GaInN2 (P-4m2): lattice parameter c controlled by share of N replaced by As

A series of SevenNet-0 calculations with SevenNet 0.13.0 was used to identify the share of N replaced by As at which the lattice parameter c of GaInN2 (P-4m2) comes to 5.165 Å, within 0.060 Å. Calculations are available only at the following settings: 0, 25, 50 and 100 %.

We began at 0 %, which yields 4.849 Å. A value below the target at the limiting setting restricted the search to the settings on the opposite side. Accordingly, 50 % was chosen for the second run, and it gave 5.473 Å.

Drawing a straight line through the two most recent runs gives an estimate of about 25 %. The nearest setting available is 25 %, which yields 5.125 Å. The result is within the tolerance, so no further runs were required.